The question here is the biaxial strain in the (001) plane at which MgTi2O5 (Cmcm) attains a mean nearest-neighbour distance of 1.922 Å, within 0.002 Å, and it is answered by calculations with PBE in Quantum ESPRESSO. Runs could be performed at -2, -1, 0, +1 and +2 % and at no other settings.

Starting at 0 %, the value obtained is 1.899 Å.

Here the value was too low, and stretching a crystal usually moves its atoms apart. The next setting chosen on that basis was +2 %, giving 1.921 Å.

Since this is within the tolerance of the target value, the search was complete after two runs.